Which of 8 crystals of space group Pmm2 that contain sulfur has a band gap of 0.583 eV, within 0.040 eV? The band gap is calculated for one candidate at a time with PBEsol in the unnamed code. The candidates and their mean nearest-neighbour distances from earlier calculations are listed in the table.

```
candidate  mean nearest-neighbour distance (Å)
CdHgSeS                                   2.56
HgPb3Te3S                                 2.87
Cd4SeS3                                   2.54
Hg4SeS3                                   2.56
MnCd3S4                                   2.44
Zr2CdPbS6                                 2.49
Zn4SeS3                                   2.33
SnPbTeS                                   2.93
```

Among crystals of space group Pmm2 that contain sulfur, those with a larger mean nearest-neighbour distance mostly have a smaller band gap. Earlier results show this. The search uses it.

First comes CdHgSeS, with a band gap of 0.000 eV. That is too low. The next candidate has a smaller mean nearest-neighbour distance. It is Zn4SeS3, at 2.33 Å, and it gives 1.736 eV. By a straight line through the last two results, the target lies near a mean nearest-neighbour distance of 2.48 Å. Zr2CdPbS6 comes closest among the rest (2.49 Å) and gives 0.568 eV. This is the crystal that was sought. The search ends.